**Searching films with (110) faces that contain silicon for a crystal with the wanted net spin moment per atom**

Among 8 films with (110) faces that contain silicon, I look for one with a net spin moment per atom of 0.319 μB, within 0.010 μB, calculating one candidate at a time with PBEsol in VASP 6.6.1. Here is the mean nearest-neighbour distance for each candidate, as known from earlier calculations.

| candidate | crystal structure | film | mean nearest-neighbour distance (Å) |
|---|---|---|---|
| Co5W4Si6(110) | – | 9 Å, W at the surface | 2.30 |
| VPtSi(110) | half-Heusler | 8.1 Å | 2.44 |
| Co3Cu2Si4(110) | – | 11 Å, Cu at the surface | 2.25 |
| CoNiSi2(110) | Pmm2 | 6.5 Å | 2.29 |
| VNi2SiGe2(110) | – | 8 Å, V at the surface | 2.34 |
| CoSi(110) | CsCl type | 9.7 Å | 2.32 |
| Ti4Co5Si6(110) | – | 9 Å, Ti at the surface | 2.29 |
| VNiSi(110) | half-Heusler | 9.6 Å | 2.30 |

Earlier results for films with (110) faces that contain silicon show that those with a larger mean nearest-neighbour distance mostly have a larger net spin moment per atom, and I use that to guide the choice.

VNiSi(110) goes first, at 0.000 μB.

Too low, so I move to a larger mean nearest-neighbour distance. VPtSi(110) has 2.44 Å and comes out at 0.313 μB.

It falls within the tolerance, so this crystal is the one, found after two runs.